The question here is which of 8 crystals of space group Pmma that contain silicon has a maximum zone-centre phonon frequency without LO shift of 351.11 cm⁻¹, to within 30.00 cm⁻¹. We calculate the maximum zone-centre phonon frequency without LO shift for one candidate at a time with SevenNet-l3i5 in SevenNet.

For every candidate, the mean atomic mass is known in advance and is listed below.

| candidate | mean atomic mass (u) |
|---|---|
| Pt2SiGe | 123 |
| TiSiO4 | 23 |
| Pd2SiGe | 78 |
| SiGe | 50 |
| HfCoSi2 | 73 |
| SnSiO4 | 35 |
| HfRuSi2 | 84 |
| HfPdSi2 | 85 |

Earlier results for crystals of space group Pmma that contain silicon show that those with a higher mean atomic mass mostly have a lower maximum zone-centre phonon frequency without LO shift, which guides the choice.

1. Starting with HfCoSi2, the result is 437.00 cm⁻¹.
2. Since the value is too high, a crystal with a higher mean atomic mass comes next. That is HfRuSi2, at 84 u, and it yields 401.94 cm⁻¹.
3. The result is too high. Choosing a higher mean atomic mass, we take HfPdSi2, whose mean atomic mass is 85 u, and get 354.21 cm⁻¹.

This is the crystal in question, found after three runs.